Screening crystals that contain oxygen for a target band gap

Among 15 crystals that contain oxygen, the aim is to find one whose band gap is 5.76 eV, within 0.20 eV. Each candidate is calculated in turn with PBE+D3(BJ) using GPAW 26.7.0. The geometries come from an earlier relaxation with PBEsol. Already available for all candidates is the mean atomic mass, listed here:

```
candidate           mean atomic mass (u)
Li4HgGeO4 (C2/m)                    36.5
NaCu3O2 (R-3m)                      40.9
AlGaO3 (R3c)                        28.9
NaZnO4 (P2/m)                       25.4
CsAgO (I4/mmm)                      85.6
Mg2Zn3O5 (Cm)                       32.5
Ba2BiSbO6 (P4/mmm)                  70.1
GeSnO4 (P2_1/m)                     42.6
SiGe3O8 (Cmmm)                      31.2
KTl2AsO4 (I-42m)                    73.3
Si6GeSnO16 (C2/m)                   25.7
AlPO4 (P2_1)                        20.3
MgZnSn2O6 (R3)                      42.3
MgSiO3 (R-3c)                       20.1
SiO2 (P3_221)                       20.0
```

For crystals that contain oxygen, earlier results suggest that the band gap is mostly smaller where the mean atomic mass is higher. The choice of candidates follows this trend. For the first candidate, NaCu3O2, the result is 1.32 eV. To bring the value up, a crystal with a lower mean atomic mass is chosen: SiO2, at 20.0 u. It gives 5.89 eV. This crystal is the one that was looked for, so the search ends after two runs.